This section determines the pressure required for Co3RuSi8 (C2/m) to reach a volume per atom of 12.68 Å³ within 0.02 Å³. All runs were performed in VASP 6.6.1 at the PBEsol level. Calculations are available only at 0, 1.5, 3, 4.5 and 6 GPa.

The first setting tested was 0 GPa, giving 13.06 Å³. As the result is too high and pressure lowers the volume per atom, the search was moved accordingly. With 3 GPa, 12.87 Å³ was obtained. A linear estimate from the last two results places the target near 6.0 GPa. The closest available setting is 6 GPa, which gave 12.69 Å³. This lies within the tolerance, and the search was completed.